### Finding the strain along [001] under uniaxial stress at which WSi2 (I4/mmm) reaches a chosen mean nearest-neighbour distance

Using Quantum ESPRESSO and PBE, we search for the strain along [001] under uniaxial stress at which WSi2 (I4/mmm) reaches a mean nearest-neighbour distance of 2.522 Å within 0.005 Å. Calculations are available only at the following settings: -3.6, -2.4, -1.2 and 0 %.

We begin at 0 % and obtain 2.613 Å.
Physics tells us that stretching a crystal usually moves its atoms apart. With the current value too high, the search moves to -1.2 %, which gives 2.582 Å.
The linear estimate from the last two runs is about -3.5 %. Taking the nearest setting, -3.6 %, we find 2.520 Å.
We have reached the target of 2.522 Å within the tolerance, so we stop.